Task: find the biaxial strain in the (0001) plane at which the volume per atom of Mg2Zn3Cd2O7 (R3m) reaches 13.35 Å³ within 0.04 Å³, using BLYP+D3 calculations in SIESTA. Runs are possible only at -2.4, -1.2, 0, +1.2 and +2.4 %.

First, at +1.2 %, the result is 14.02 Å³. Because stretching a crystal usually gives it more volume, a value that is too high calls for -1.2 %. Result: 13.58 Å³. Drawing a straight line through the last two results gives roughly -2.5 %. The closest setting, -2.4 %, yields 13.36 Å³. This is within the tolerance of the target, so the search ends.

The runs are listed below in the order in which they were made.

```
strain (%)  volume per atom (Å³)
1.2                        14.02
-1.2                       13.58
-2.4                       13.36
```